# Finding the biaxial strain in the (001) plane that gives MgGa4CdO8 (F-43m) a prescribed in-plane stress

For MgGa4CdO8 (F-43m), the in-plane stress depends on the biaxial strain in the (001) plane. The aim is to find the setting that gives 1.67 GPa within a tolerance of 0.40 GPa, and LDA calculations in SIESTA are used for this. It is assumed that runs are possible at -2, -1, +1 and +2 % and at no other settings.

At -1 %, the calculation yields -1.79 GPa. The next setting is fixed by the observation that more stretching needs more tensile stress. As the present value is too low, the run is made at +2 %. It gives 3.30 GPa.

Drawing a straight line through the two most recent results places the target at about +1.0 %. The calculation is carried out at +1 %, the setting closest to this, giving 1.70 GPa. Since this lies within the tolerance, no further run is needed.